## Screening crystals of space group P1 for a target band gap

Out of 9 crystals of space group P1, the goal is one with a band gap of 2.10 eV, within 0.20 eV. Candidates are calculated one after another with PW91 in GPAW. The crystal structures were relaxed beforehand with PBEsol, not with the method used for these values. Here are the candidates with their mean atomic mass, which is known beforehand.

| candidate | mean atomic mass (u) |
|---|---|
| Si6Ge3Sn2C | 53.0 |
| Y2TaNbO8 | 48.3 |
| Al3PdPt3Ge | 105.7 |
| ZrTiSi2O8 | 26.9 |
| Al2CdTe2Se2 | 82.8 |
| ScAl6GaN8 | 24.3 |
| Al3Pd2Pt2Ge | 94.6 |
| K2Li8TaNbO10 | 25.8 |
| Sc2Al2GaInN6 | 34.4 |

A rule of thumb from earlier work on crystals of space group P1: where the mean atomic mass is higher, the band gap is mostly smaller. This guides the choice here.

The first candidate is ZrTiSi2O8, and its band gap comes out at 4.05 eV.

That is too high, so the next candidate should have a higher mean atomic mass: Si6Ge3Sn2C, with 53.0 u. It gives 0.00 eV.

A linear estimate from the last two results suggests a mean atomic mass of about 39.5 u. Among those left, Sc2Al2GaInN6 is closest with 34.4 u. Its result is 2.06 eV.

So this crystal is the one, found after three runs.